Finding the biaxial strain in the (0001) plane that gives NbFeS4 (P-6m2) a chosen maximum atomic spin moment

Calculations with rev-vdW-DF2 in VASP are used to answer one question: at which biaxial strain in the (0001) plane does NbFeS4 (P-6m2) reach a maximum atomic spin moment of 1.701 μB, within 0.020 μB? Runs can only be made at 0, +1.5, +3 and +4.5 %.

We start at 0 %. The result is 1.393 μB. The opening run, at one extreme of the settings, fell short of the target. Because of this, only settings on one side are left. We try +1.5 % next and obtain 1.519 μB. From the last two points, a straight line predicts the target at roughly +3.7 %. At +3 %, the nearest available setting, we get 1.639 μB. The direction was right and the step too short. A run further on, at +4.5 %, gives 1.710 μB. This is within the tolerance of the target, so the search ends after four runs. If we interpolate between the runs, 1.701 μB is reached exactly at roughly +4.31 %.